This section determines, by PBEsol calculations in VASP 6.6.1, the strain along [11-20] under uniaxial stress that brings the uniaxial stress of Mg2AsI (R3m) to -1.11 GPa within 0.10 GPa. Calculations are available only at the following settings: -3, -1.5, +1.5 and +3 %.

Starting at -1.5 %, the result is -0.56 GPa.

It is known that more stretching needs more tensile stress. With the present value too high, the next run uses -3 % and gives -1.16 GPa.

The tolerance is met, and no further runs are needed. The search took two runs.

Linear interpolation between the runs places the exact value of -1.11 GPa at about -2.88 %.